The maximum zone-centre phonon frequency without LO shift across crystals of space group I4mm and the search for a target value

The task is to find, among 9 crystals of space group I4mm, a crystal whose maximum zone-centre phonon frequency without LO shift is 300 cm⁻¹, within 20 cm⁻¹. Each candidate is calculated in turn with SevenNet-0 as implemented in SevenNet. For each candidate, the volume per atom from earlier calculations is given in the table below.

```
candidate	volume per atom (Å³)
TiTaMo	16.75
TaNbSe5	40.73
LaAl3Ag	21.29
AlGaInN3	11.28
SrLaAlO4	12.94
CaTiCuO4	11.14
BaLaAlO4	13.93
CaLaAlO4	12.32
EuFe2AsP	16.22
```

The choice of the next candidate follows a tendency seen in earlier results for crystals of space group I4mm, where a larger volume per atom mostly goes with a lower maximum zone-centre phonon frequency without LO shift.

We start with BaLaAlO4, which gives 548 cm⁻¹.

With the result above the target, we continue with LaAl3Ag, whose volume per atom is larger at 21.29 Å³. It gives 313 cm⁻¹.

This crystal is therefore the one that was sought, and the search ends after two runs.